Screening crystals of space group P-6m2 that contain antimony for a target elastic constant C12

Task: find which of 10 crystals of space group P-6m2 that contain antimony has an elastic constant C12 of 66 GPa, within 2 GPa. Elastic constant C12 is calculated one candidate at a time with SevenNet-0 in SevenNet 0.13.0.

For each candidate, the mean nearest-neighbour distance is available from earlier calculations. The values are as follows.

| candidate | mean nearest-neighbour distance (Å) |
|---|---|
| InCu2Sb | 2.626 |
| Na2AgSbO4 | 2.115 |
| Ni2BiSb | 2.579 |
| Ag2BiSb | 2.873 |
| LiMn6In3Sb3 | 2.712 |
| Gd2GaAu2Sb | 2.855 |
| Na2LiSbO4 | 2.088 |
| InNi2Sb | 2.544 |
| InAu2Sb | 2.888 |
| Mn2BiSb | 2.787 |

For crystals of space group P-6m2 that contain antimony, earlier results link a larger mean nearest-neighbour distance to a lower elastic constant C12 in most cases. This trend guides which candidate comes next.

First run: Gd2GaAu2Sb, giving 107 GPa. InAu2Sb follows, chosen for its larger mean nearest-neighbour distance of 2.888 Å. Result: 65 GPa. That meets the target within the tolerance. This crystal is the one sought, and the search ends here.